Our target is a minimum direct gap of 4.8 eV, within 0.2 eV, among 11 crystals that contain sodium. Candidates are calculated one at a time with rev-vdW-DF2 in CP2K 2026.2. The volume per atom of each candidate is known from earlier calculations and is listed below.

```
candidate	volume per atom (Å³)
Na4HgP2 (R-3m)	26.24
KNaCl2 (P-3m1)	26.32
NaPF6 (Fm-3m)	15.11
Na2PtF6 (P-3m1)	12.82
Na3SbS4 (I-43m)	23.00
Na2PtO2 (Immm)	13.82
NaNbS2 (P6_3/mmc)	18.06
Na2O (antifluorite)	14.17
NaZn2AlTe4 (I-42m)	32.02
NaInBr4 (R-3m)	29.69
NaScO2 (R-3m)	11.71
```

Among crystals that contain sodium, a larger volume per atom has mostly gone together with a smaller minimum direct gap in earlier results. This trend guides which candidate we try next. The first candidate is Na3SbS4, with a minimum direct gap of 1.7 eV. Since the value is too low, the next candidate should have a smaller volume per atom. We chose NaScO2, with 11.71 Å³, and found 4.7 eV. This is within the tolerance of the target value, so this crystal is the one we were looking for, found after two runs.